### Search for a target minimum direct gap among crystals that contain lead

Among 13 crystals that contain lead, one with a minimum direct gap of 2.30 eV within 0.10 eV is sought. Candidates are calculated one after another using r2SCAN+rVV10 in the unnamed plane-wave code.

The table below lists the formation energy of each candidate, taken from earlier calculations.

| candidate | structure | formation energy (eV/atom) |
|---|---|---|
| CdPbI4 | R-3m | -0.98 |
| K2Ge2Pb2O7 | P-3 | -1.80 |
| CaPbO3 | R-3 | -2.02 |
| ZrTiPb2O6 | Fm-3m | -2.66 |
| PbO | P4/nmm | -1.28 |
| ZrHfPb2O6 | P4/mmm | -2.74 |
| TiSnPb2O6 | Fm-3m | -2.11 |
| Pb3TeO6 | Cmcm | -1.12 |
| ZrSnPb2O6 | Fm-3m | -2.20 |
| Pb3TeS2 | I4/mmm | -0.59 |
| SnPb3O4 | I4mm | -1.33 |
| HgSnPb4Se6 | P-3m1 | -0.54 |
| SiPbN2 | P3m1 | -0.27 |

Earlier calculations on crystals that contain lead indicate that formation energy and minimum direct gap mostly move in opposite directions: a higher formation energy usually accompanies a smaller minimum direct gap. The candidates are chosen accordingly. For the first candidate, HgSnPb4Se6, the calculation gives 0.42 eV. A result below the target calls for a crystal with a lower formation energy. The next candidate, CaPbO3 (-2.02 eV/atom), gives 2.24 eV. This crystal is therefore the one sought, and the search ends.